Which crystal fits? A target mean nearest-neighbour distance among crystals of space group P422

Which of 11 crystals of space group P422 has a mean nearest-neighbour distance of 2.872 Å, within 0.040 Å? We calculate the mean nearest-neighbour distance for one candidate at a time. Each run uses r2SCAN in VASP 6.6.1. For all candidates, the mean atomic mass is known in advance. It is listed below.

| candidate | mean atomic mass (u) |
|---|---|
| TaNbS8 | 53.0 |
| Al8Co2NiPt | 49.0 |
| TaNbSe8 | 90.6 |
| Cr8BC3 | 38.6 |
| Nb8Ni2SiSb | 84.2 |
| In8Cu2AgAu | 112.5 |
| K3NaIn4Te8 | 101.3 |
| ZrHfTi2O8 | 41.1 |
| TaNbTe8 | 129.5 |
| ZrHfSn2O8 | 52.9 |
| ZrHfSi2O8 | 37.8 |

Earlier results for crystals of space group P422 show a trend. Those with a higher mean atomic mass mostly have a larger mean nearest-neighbour distance. We use this to choose the next candidate. ZrHfTi2O8 is calculated first. Its mean nearest-neighbour distance is 1.922 Å. The last result is too low. We therefore try In8Cu2AgAu, whose mean atomic mass of 112.5 u is higher. This gives 2.844 Å. The result is close enough to the target. This crystal is the answer.